### Screening crystals of space group P6/mmm that contain germanium by maximum zone-centre phonon frequency without LO shift

Calculations with PBEsol in the unnamed code search 9 crystals of space group P6/mmm that contain germanium for a maximum zone-centre phonon frequency without LO shift of 335.3 cm⁻¹, within 2.0 cm⁻¹, one candidate at a time. For each candidate, earlier calculations already provide the mean nearest-neighbour distance. The following table summarises these values.

```
candidate	mean nearest-neighbour distance (Å)
GaIr3Ge2	2.55
Mn3ZnGe2	2.46
GaCo3Ge2	2.39
Mn3Ge2Pb	2.50
LaIr3Ge2	2.63
GaRh3Ge2	2.52
Mn3Ge2Sn	2.49
GaRu3Ge2	2.54
Mn3CdGe2	2.49
```

Earlier results indicate that, within crystals of space group P6/mmm that contain germanium, the maximum zone-centre phonon frequency without LO shift is mostly lower where the mean nearest-neighbour distance is larger. This trend guides the selection. For the first candidate, GaRh3Ge2, the calculation gives 303.5 cm⁻¹. The value lies below the target, and Mn3ZnGe2, with a smaller mean nearest-neighbour distance of 2.46 Å, comes next. The calculation yields 335.6 cm⁻¹. This crystal fits the target of 335.3 cm⁻¹, and the search concludes after two runs in total.